## Strain along [0001] under uniaxial stress as a means of setting the uniaxial stress of TiWN (P3m1)

Using VASP with PBE, we determine the strain along [0001] under uniaxial stress at which the uniaxial stress of TiWN (P3m1) comes to 9.7 GPa, allowing a tolerance of 1.0 GPa. Runs are limited to -3, -1.5, +1.5 and +3 %, and no intermediate settings are available.

Starting at -1.5 %, we obtain -5.1 GPa. Physically, more stretching needs more tensile stress. As the value so far is too low, the next run was made with +1.5 %, which yields 4.8 GPa.

A straight line through the last two runs reaches the target at about +3.0 %. The nearest available setting is +3 %, which gives 9.1 GPa. This agrees with the target of 9.7 GPa within the tolerance, and the search ends after three runs.